Here the goal is a mean nearest-neighbour distance of 2.9609 Å for Pb2TeS (C2/m), within 0.0020 Å, and the setting to vary is strain along [001] under uniaxial stress. All runs use PBEsol in VASP 6.6.1. Settings other than -3, -1.5, 0, +1.5 and +3 % could not be run, so only those values are covered.

The first run, at 0 %, gives 2.9793 Å. Given that stretching a crystal usually moves its atoms apart and that the result is too high, -1.5 % is next. That run returned 2.9705 Å. The last two results, joined by a straight line, hit the target at roughly -3.1 %. So next is -3 %, giving 2.9623 Å. With that, the target is met within tolerance and no further runs are needed.